We search for the pressure at which the mean nearest-neighbour distance of GaInP2 (R3m) reaches 2.388 Å within 0.002 Å, using PBEsol calculations in VASP 6.6.1. The available settings are limited to 0, 1.5, 3 and 4.5 GPa.

The search begins at 4.5 GPa, which gives 2.361 Å.

The current value is too low. Since pressure usually brings the atoms closer together, the next run uses 1.5 GPa and gives 2.387 Å. The result meets the target of 2.388 Å within the tolerance, so the search stops after two runs.